Finding the strain along [001] under uniaxial stress that gives ThOs2Si2 (I4/mmm) a set density

The strain along [001] under uniaxial stress is sought at which the density of ThOs2Si2 (I4/mmm) comes to 12.79 g/cm³ (tolerance 0.02 g/cm³). Method: r2SCAN in VASP. The search is restricted to the settings -1.5, 0, +1.5 and +3 %.

The first run, at +1.5 %, gives 12.64 g/cm³.

So far the value is too low, and stretching a crystal usually lowers its density. This points to -1.5 %, giving 12.83 g/cm³.

Between -1.5 % and +1.5 % the target is crossed. At 0 %: 12.73 g/cm³.

No setting meets the tolerance. -1.5 % and 0 % are neighbours whose results bracket 12.79 g/cm³, and the closer one is -1.5 % (12.83 g/cm³). Linear interpolation puts the target near -0.9 %.